Matching a desired Young's modulus within a set of crystals of the CsCl type

Among 8 crystals of the CsCl type, one with a Young's modulus of 124.1 GPa (tolerance 4.0 GPa) is sought. Candidates are calculated one after the other with SevenNet-0 in SevenNet 0.13.0. The table below gives the volume per atom of the candidates, as obtained in earlier calculations.

| candidate | volume per atom (Å³) |
|---|---|
| CaPd | 22.1 |
| MnZn | 13.6 |
| GdAg | 25.0 |
| CoGe | 12.4 |
| CoCu | 11.5 |
| LaIn | 31.0 |
| ScPt | 18.1 |
| NbW | 17.1 |

In earlier results for crystals of the CsCl type, crystals with a larger volume per atom were mostly found to have a lower Young's modulus. This is taken into account when selecting the next candidate.

1. For LaIn, the first crystal calculated, the result is 15.5 GPa.
2. To bring the value up, we go to a smaller volume per atom. The candidate CoGe, at 12.4 Å³, gives 55.0 GPa.
3. The result lies below the target. We therefore move to a smaller volume per atom and calculate CoCu (11.5 Å³), which yields 123.2 GPa.

This crystal therefore meets the requirement, which completes the search.